## Setting the maximum zone-centre phonon frequency without LO shift of NbN (NiAs type) by adjusting the biaxial strain in the (0001) plane

Question: for which biaxial strain in the (0001) plane is the maximum zone-centre phonon frequency without LO shift of NbN (NiAs type) equal to 684 cm⁻¹, within 2 cm⁻¹? I settle it with calculations at the PBEsol level in the unnamed code. Only the following settings can be computed: -2, -1, 0, +1 and +2 %.

Starting at 0 %, I get 661 cm⁻¹.

This is too low, and one run does not tell me which way to go, so I try -2 %. It gives 683 cm⁻¹.

This is within the tolerance, so the search ends here after two runs.